Among 13 crystals of the CsCl type, a crystal with a Debye temperature of 236.06 K, to within 10.00 K, was sought. Candidates were calculated one after another with r2SCAN, using the unnamed plane-wave code.

Previously calculated values of the volume per atom for the candidates were as follows.

```
candidate,volume per atom (Å³)
CaLi,32.1
BePd,11.1
AlNi,11.7
LiLu,23.8
YCu,20.8
CoGe,12.2
LaIn,31.0
FeCo,11.4
TiRu,14.4
InPd,17.4
ThAs,24.3
ScRu,16.3
NiGe,12.6
```

Earlier work on crystals of the CsCl type had shown a general tendency for a larger volume per atom to accompany a lower Debye temperature, and the search followed this tendency.

For AlNi, the first candidate, the calculated Debye temperature was 541.42 K.

To lower the result, a candidate with a larger volume per atom was selected, namely LaIn (31.0 Å³). It gave 191.33 K.

The value lay below the target, so the search moved to a smaller volume per atom. For LiLu, with 23.8 Å³, the calculation gave 214.49 K.

By a linear estimate from the two latest results, the target corresponds to a volume per atom of about 17.1 Å³. The closest remaining candidate, InPd at 17.4 Å³, yielded 233.25 K.

The crystal was therefore the one sought, and the search concluded.